We look for a crystal with a maximum instantaneous d-shell moment of 1.0 μB, allowing 0.1 μB. There are 9 candidates, all crystals of three elements. The calculations use PBEsol+DMFT in w2dynamics 1.1.5 on the bands of Quantum ESPRESSO 7.5, one candidate at a time. Relaxation of the structures was done earlier, with PBEsol. The DMFT results are for the paramagnetic state at 600 K. The table below gives the maximum lasting d-shell moment for each candidate. The values come from earlier calculations.

\begin{tabular}{lr}
\hline
candidate & max. lasting moment of a d shell (μB) \\
\hline
NiPd2Sn (P4/mmm) & 0.189 \\
Ti2AlN (R-3m) & 0.099 \\
Mn2NiS4 (C2/m) & 1.191 \\
Ti2SiGe (Pmc2\_1) & 0.061 \\
CaCo2O6 (P-31m) & 1.377 \\
CaMn2As2 (P-3m1) & 2.887 \\
MnFe2Ge (Heusler) & 2.765 \\
HfAlPd2 (P4/mmm) & 0.016 \\
FeCu3Se4 (P-43m) & 2.355 \\
\hline
\end{tabular}

We choose by maximum lasting d-shell moment. For crystals of three elements, a larger maximum lasting d-shell moment has mostly gone with a larger maximum instantaneous d-shell moment.

First candidate: CaMn2As2. Result: 3.2 μB. Above the target. The next candidate, HfAlPd2, has a smaller maximum lasting d-shell moment of 0.016 μB. It gives 0.7 μB. Draw a straight line through the last two results. It meets the target at a maximum lasting d-shell moment of about 0.361 μB. So we try NiPd2Sn, whose maximum lasting d-shell moment is 0.189 μB. It gives 1.0 μB. The result meets 1.0 μB. This is the crystal we sought, found after three runs.